### Screening crystals of space group P3m1 for a target volume per atom

The task in this entry is to find, among 12 crystals of space group P3m1, one whose volume per atom is 29.71 Å³ within 0.60 Å³. Each candidate is calculated separately with rVV10 in the unnamed plane-wave code. I list the candidates with their mean atomic mass, which is known in advance.

```
candidate    mean atomic mass (u)
In4TeSeS2                    91.2
Hg8WSe6S                    143.4
SnTeS                        92.8
WSnSe4                      103.1
Si2GeC3                      27.5
Al5InSbN5                    36.8
Ti3WTe2Se5S                  84.1
Hf2Te3Se                    136.5
Sc5InSbN5                    44.3
Ti2TeSe2S                    68.9
PtMoTe2S2                   101.7
Ga3Sb2As3N4                  61.1
```

Among crystals of space group P3m1, a higher mean atomic mass has mostly gone with a larger volume per atom in earlier results. I let this guide which candidate to try.

I start with Ga3Sb2As3N4 and obtain 18.22 Å³.

Too low. I therefore pick Hf2Te3Se, whose mean atomic mass is higher at 136.5 u, and obtain 30.09 Å³.

This crystal meets the target of 29.71 Å³, so the search ends here.